At which biaxial strain in its plane does the mean nearest-neighbour distance of TiSe2 (single layer) equal 2.547 Å, within 0.002 Å? The question is answered by r2SCAN calculations in GPAW 26.7.0. The setting can take only the values -2, -1, 0, +1 and +2 %, and no others are available for calculation.

The first run, at 0 %, gives 2.556 Å. At this stage the result was too high. It is known that stretching a crystal usually moves its atoms apart. Accordingly, the search moved to -2 %, where the calculated value was 2.541 Å. Drawing a straight line through the two latest results gives about -1.2 % for the target. The run is made at -1 %, the nearest available setting, and yields 2.548 Å. This result lies within the tolerance, and the search ended.